### Which biaxial strain in the (001) plane gives LiCl (rock salt) the wanted minimum direct gap

Here I determine the biaxial strain in the (001) plane at which LiCl (rock salt) reaches a minimum direct gap of 7.880 eV, within 0.010 eV, by calculation with HSE06@PBE in GPAW. Before these calculations, I relaxed the crystal structures with r2SCAN. The settings available to me are -2, -1, 0, +1 and +2 %, and nothing in between.

I start at +2 %, which gives 7.611 eV. I began with the setting at the end of the range. The value there is too low, so the remaining candidates all lie on one side, and I continue with 0 %, which gives 7.801 eV. A linear estimate from the last two runs puts the target at about -0.8 %. I use the nearest setting, -1 %, and obtain 7.829 eV. A straight line through the last two runs reaches the target at about -2.8 %. The nearest available setting is -2 %, which gives 7.881 eV. The run at -2 % gives 7.881 eV, which lies within the tolerance. So the answer is -2 %, found in four runs.

The table below lists every run I made, in the order I made them.

```
strain (%)  minimum direct gap (eV)
2                             7.611
0                             7.801
-1                            7.829
-2                            7.881
```